## Finding the strain along [110] under uniaxial stress that gives MnFeAs (P4/nmm) the wanted volume per atom

Task: find the strain along [110] under uniaxial stress at which the volume per atom of MnFeAs (P4/nmm) reaches 13.78 Å³, within 0.02 Å³. Each trial is a PET-OMat-S calculation in UPET. Runs can only be set up at the following settings: -1.5, 0, +1.5 and +3 %.

The first run, at 0 %, gives 13.63 Å³.
So far the result is too low, and it is known that stretching a crystal usually gives it more volume. The search therefore continues with +1.5 % and obtains 13.78 Å³.
This result lies within the tolerance, and the search ends here.